This section looks among 13 magnesium vacancies in crystals that contain oxygen for one whose defect formation energy lies within 0.200 eV of 7.929 eV. Each candidate was calculated in turn with MACE-MPA-0 in MACE 0.3.16.

Earlier calculations give the maximum shift of a host atom for every candidate, as shown below.

```
candidate   crystal structure                                      defect  max. shift of a host atom (Å)
MgCdSiSnO6                 R3                Mg vacancy, cell of 69 atoms                           0.25
MgSn2O4                  Imma                Mg vacancy, cell of 27 atoms                           0.37
Mg3Zn2O5                 R-3m  Mg vacancy (site 1 of 2), cell of 39 atoms                           0.16
MgAl2O4                spinel                Mg vacancy, cell of 27 atoms                           0.12
MgIn2O4                spinel                Mg vacancy, cell of 27 atoms                           0.13
MgTi2GeO6                  R3                Mg vacancy, cell of 39 atoms                           0.82
Mg2ZnO3                  C2/m  Mg vacancy (site 1 of 3), cell of 35 atoms                           0.17
MgZnO2                    R3m                Mg vacancy, cell of 27 atoms                           0.23
Mg6ZnCdO8              P4/mmm  Mg vacancy (site 3 of 3), cell of 31 atoms                           0.25
Mg5ZnO6                  C2/m  Mg vacancy (site 3 of 3), cell of 23 atoms                           0.13
Mg3Zn5O8                 P3m1  Mg vacancy (site 3 of 3), cell of 47 atoms                           0.61
Mg4SiGeO8                Ima2  Mg vacancy (site 3 of 4), cell of 27 atoms                           0.17
Mg4SnPbO8               F-43m                Mg vacancy, cell of 27 atoms                           0.22
```

Earlier results show a tendency among magnesium vacancies in crystals that contain oxygen: a larger maximum shift of a host atom mostly goes with a lower defect formation energy. This served as a guide for the choice.

1. I began with the Mg vacancy in MgZnO2, which gave 7.071 eV.
2. The value was too low. The Mg vacancy in MgIn2O4 has a smaller maximum shift of a host atom (0.13 Å) and gave 8.057 eV.

That places the crystal within the tolerance, and the search among the candidates ended there.